Finding the pressure that gives ZrGeO4 (Cmmm) a chosen density

For ZrGeO4 (Cmmm), we look for the pressure that gives a density of 5.82 g/cm³ within 0.01 g/cm³. The density is calculated with rigid-ion Morse, using LAMMPS 22 Jul 2025. For this question, the set of allowed settings is fixed: 0, 1.5, 3, 4.5 and 6 GPa.

The first setting tried is 0 GPa, which gives 5.70 g/cm³. The next run uses 3 GPa and gives 5.76 g/cm³. This choice follows from two facts: the value so far is too low, and pressure raises the density. A straight line through the last two runs reaches the target at about 6.0 GPa. The nearest available setting is 6 GPa, and it gives 5.82 g/cm³. This lies within the tolerance around the target, and the search is complete after three runs.